# A crystal with the wanted minimum direct gap among crystals that contain tin

We look for a crystal among 13 crystals that contain tin with a minimum direct gap of 2.2 eV, to within 0.1 eV. Each run covers one candidate, with SCAN in VASP 6.6.1. The crystal structures were relaxed beforehand with r2SCAN. For guidance, the table gives the mean atomic mass of every candidate, already known.

| candidate | mean atomic mass (u) |
|---|---|
| CaSn2PbO6 (I-42m) | 58 |
| Ge2SnN4 (P2_1/m) | 46 |
| SnSiO4 (Ima2) | 35 |
| HfSn3O8 (I-42m) | 55 |
| HgSnH2O4 (Pmc2_1) | 48 |
| MgSn2Pb3Se6 (P3m1) | 113 |
| ScAuSn (half-Heusler) | 120 |
| MgZn2SnO4 (C2/m) | 42 |
| Si2SnO6 (C222) | 30 |
| MgAl2SnO6 (R32) | 29 |
| Nb2SnPb3O9 (Cm) | 71 |
| Hf3SnO8 (Cmmm) | 65 |
| Rb2SnAs2 (Ibam) | 88 |

Earlier results show that for crystals that contain tin the mean atomic mass and the minimum direct gap mostly move in opposite directions: a higher mean atomic mass, a smaller minimum direct gap. The choice follows this rule.

Ge2SnN4 comes first and gives 1.5 eV. Since the value is too low, we pick MgAl2SnO6, whose mean atomic mass is lower at 29 u. The result is 2.2 eV. This crystal fits the target within tolerance, so the search stops here.